### A target Young's modulus among crystals of space group Pmm2

We calculate the Young's modulus of 11 crystals of space group Pmm2 one by one with EAM in LAMMPS until one reaches 139.7 GPa within 2.0 GPa. The table below collects the volume per atom of every candidate from earlier calculations.

| candidate | volume per atom (Å³) |
|---|---|
| Fe2CoNi3Pt2 | 11.75 |
| Fe2Ni6Pd3Pt | 12.37 |
| FeCoAu | 13.20 |
| Fe2CoPt | 11.88 |
| Fe2Ni3Pd2Pt | 12.50 |
| Fe3Ni4Pd2Pt3 | 12.56 |
| Fe3CoNi4Pd4 | 12.63 |
| FeCoNiPt | 11.77 |
| CoCuAg2 | 14.59 |
| FeCo7 | 11.15 |
| Cu2AgAu | 14.73 |

Earlier results for crystals of space group Pmm2 show that those with a larger volume per atom mostly have a lower Young's modulus. This guides the choice of candidates.

1. We calculate CoCuAg2 first and obtain 93.3 GPa.
2. This is too low, so we turn to a crystal with a smaller volume per atom: Fe2Ni6Pd3Pt, with 12.37 Å³, which gives 139.5 GPa.

This crystal meets the target of 139.7 GPa, and the search stops.